## Which biaxial strain in the (001) plane gives SnPbTeSe (P4/mmm) the wanted density?

For SnPbTeSe (P4/mmm), the task is to find the biaxial strain in the (001) plane at which the density comes to 7.06 g/cm³, give or take 0.02 g/cm³. The runs were done with PBE in VASP. One thing to be aware of is that the setting cannot be varied freely. Runs are possible at -3, -2, -1 and 0 % and at no other values.

The first run, at 0 %, gives 6.94 g/cm³.

The current result is too low, and stretching a crystal usually lowers its density. Putting those two together, the next setting to try was -1 %. It gave 7.07 g/cm³. That is within the tolerance, so the search stops here.